### Screening films that contain aluminium for their surface energy

This section describes a search among 12 films that contain aluminium for a surface energy of 1.605 J/m², allowing 0.040 J/m². Candidates are calculated one at a time with EAM in LAMMPS 22 Jul 2025.

Earlier calculations provide the mean nearest-neighbour distance of every candidate. These values are collected in the following table.

| candidate | crystal structure | film | mean nearest-neighbour distance (Å) |
|---|---|---|---|
| Ti2AlCu(110) | Pmmm | 7.0 Å | 2.759 |
| Al2Cu(100) | I4/mcm | 9.0 Å | 2.504 |
| TiAl2(100) | Cmmm | 11.8 Å | 2.810 |
| Al5NiAg2(110) | Pmm2 | 4.7 Å | 2.697 |
| Al2Co(10-10) | P-3m1 | 4.8 Å | 2.493 |
| Al3Ni(010) | Pnma | 7.3 Å | 2.424 |
| AlAg3(100) | I4/mmm | 8.0 Å | 2.830 |
| TiAl2Cu(100) | Imm2 | 6.8 Å | 2.706 |
| TiAl(10-10) | P-3m1 | 10.2 Å | 2.786 |
| AlCu(100) | C2/m | 10.8 Å | 2.482 |
| Al3CoNi2(10-10) | P-3m1 | 14.0 Å | 2.430 |
| MgAl(10-10) | R-3m | 6.2 Å | 2.889 |

For films that contain aluminium, earlier results indicate that the surface energy is mostly lower where the mean nearest-neighbour distance is larger. The choice of candidates follows this trend.

Our first calculation is for TiAl(10-10), and the result is 1.087 J/m².

To raise the value, the next candidate is Al5NiAg2(110), with a smaller mean nearest-neighbour distance, namely 2.697 Å. Its result is 1.037 J/m².

Here the rule of thumb fails, since Al5NiAg2(110) lies further from the target than before. Other factors besides the mean nearest-neighbour distance play a part, and the search continues. We are below the target, so a crystal with a smaller mean nearest-neighbour distance comes next. For Al2Cu(100), with 2.504 Å, the value is 1.314 J/m².

This is too low, so the next candidate should have a smaller mean nearest-neighbour distance. We take Al3CoNi2(10-10), with a mean nearest-neighbour distance of 2.430 Å, and obtain 2.575 J/m².

If the value changed linearly with the mean nearest-neighbour distance, the target would lie at about 2.487 Å. Of the candidates still open, AlCu(100) (2.482 Å) is the closest, and it gives 1.610 J/m².

This crystal therefore meets the target of 1.605 J/m² within the tolerance, and the search ends after five runs.